The task: among 8 crystals of space group C2/m, find one with a longitudinal speed of sound of 7.15 km/s, within 0.07 km/s. Each candidate is calculated in turn with PET-OMat-S in UPET 0.3.1.

We already have the mean atomic mass for all candidates:

| candidate | mean atomic mass (u) |
|---|---|
| Al3In5P8 | 56.43 |
| Mg5SeS4 | 32.87 |
| W3Mo2Si10 | 68.28 |
| Hf4CN3 | 96.00 |
| ZrHf2Sn3N8 | 65.46 |
| Zr5TiN6 | 49.00 |
| Nb4AlN5 | 46.86 |
| Ta4NbCrC4 | 91.67 |

Among crystals of space group C2/m, a higher mean atomic mass mostly goes with a lower longitudinal speed of sound. Earlier results show this. We use it to pick the next candidate. The search begins with Hf4CN3. It gives 5.80 km/s. That is too low. So a crystal with a lower mean atomic mass comes next: W3Mo2Si10, whose mean atomic mass is 68.28 u. It gives 7.13 km/s. It meets the tolerance. This crystal is the answer, found after two runs.